**Screening crystals that contain cadmium for a specified formation energy**

Using r2SCAN+rVV10 in the unnamed code, we calculate the formation energy of 12 crystals that contain cadmium one after the other until one reaches -0.618 eV/atom within 0.090 eV/atom.

For each candidate, the volume per atom is already known from previous calculations. The table collects these values.

| candidate | structure | volume per atom (Å³) |
|---|---|---|
| CdGeSe2 | P4mm | 23.884 |
| Mg4ZnCd2O7 | Cm | 10.482 |
| CdPbSe2 | P4mm | 27.653 |
| ZnCd2S3 | Imm2 | 22.967 |
| CdSnO3 | R-3 | 12.867 |
| CdPbSe2 | P-6m2 | 34.530 |
| CdCo2O4 | Pmmn | 10.449 |
| BeCdSn2P4 | I-4 | 22.311 |
| Mg2Cd4Se5S | P3m1 | 27.044 |
| In2CdGeO6 | P-6m2 | 12.887 |
| Mg4Zn2CdO7 | C2/m | 9.961 |
| Hf2Cd | I4/mmm | 21.261 |

Within crystals that contain cadmium, a crystal with a larger volume per atom mostly also has a higher formation energy, according to earlier results. The choice of the next candidate rests on this.

For Mg4Zn2CdO7, our first candidate, the calculation yields -2.321 eV/atom. Too low a value calls for a larger volume per atom. With 27.653 Å³, CdPbSe2 (P4mm) fits, and its calculation yields -0.422 eV/atom. From a linear estimate through the last two points, the target requires a volume per atom near 25.827 Å³. The nearest remaining candidate is Mg2Cd4Se5S, at 27.044 Å³, which gives -0.981 eV/atom. This search does not reach its target of -0.618 eV/atom. After three runs, the results and the guiding rule confine the volume per atom of the wanted crystal to values between 27.044 Å³ and 27.653 Å³, a range that no untried candidate occupies. The value nearest to it is -0.422 eV/atom, obtained for CdPbSe2 (P4mm).